Task: among 14 films that contain oxygen, find one whose minimum direct gap is 2.740 eV, within 0.100 eV. Candidates are computed one after another. We use PBEsol in Quantum ESPRESSO.

The mean nearest-neighbour distance of every candidate is known from earlier calculations. It is shown below.

```
candidate        crystal structure    film  mean nearest-neighbour distance (Å)
CaLaAlO4(100)                 I4mm   3.7 Å                                2.027
TiO2(001)                   rutile   4.4 Å                                1.864
AlGaO3(11-20)                  R3c   4.9 Å                                1.835
Li2AlGaO4(010)                C2/m   7.1 Å                                1.896
BaCO3(100)                    C2/m  10.1 Å                                1.558
BaSrZrTiO6(100)                I-4  11.4 Å                                2.058
LiGaO2(001)               I4_1/amd   6.4 Å                                1.979
LiNbO3(001)                   C2/c   9.8 Å                                1.861
ScNbO4(100)                 Pmn2_1   6.8 Å                                1.892
KY2AgO4(010)                  C2/m   5.1 Å                                2.201
AlPO4(001)                    P2_1   4.5 Å                                1.572
Al4GeO8(001)                  C2/m   7.6 Å                                1.787
Mg2ZnCdO4(110)                P4mm  11.0 Å                                2.097
Sr2PdO3(010)                  Immm   4.0 Å                                2.127
```

For films that contain oxygen, mean nearest-neighbour distances and minimum direct gaps mostly move in opposite directions in earlier results. So a larger mean nearest-neighbour distance points to a smaller minimum direct gap. The choice follows this rule. Mg2ZnCdO4(110) is calculated first. Its minimum direct gap is 1.803 eV. Too low. The next candidate needs a smaller mean nearest-neighbour distance. We take LiGaO2(001), at 1.979 Å. The result is 1.932 eV. The result lies below the target. So we move to a smaller mean nearest-neighbour distance. LiNbO3(001), with 1.861 Å, gives 2.793 eV. This crystal fits. The search is complete after three runs.